**Locating a target mean nearest-neighbour distance for TiVSi2 (Cmmm) by varying the strain along [001] under uniaxial stress**

The question is at which strain along [001] under uniaxial stress the mean nearest-neighbour distance of TiVSi2 (Cmmm) reaches 2.529 Å, to within 0.002 Å. Calculations with GPAW at the r2SCAN level are used to answer it. Calculations are, however, available only at -1.5, 0, +1.5 and +3 %, so the answer must be drawn from these settings alone.

Starting at 0 %, one obtains 2.518 Å. +1.5 % is the setting taken next. The reasoning is straightforward: the value is at present too low, and stretching a crystal usually moves its atoms apart. At +1.5 % the calculation gives 2.529 Å. The target of 2.529 Å is thereby met to within the tolerance, and the search stops here.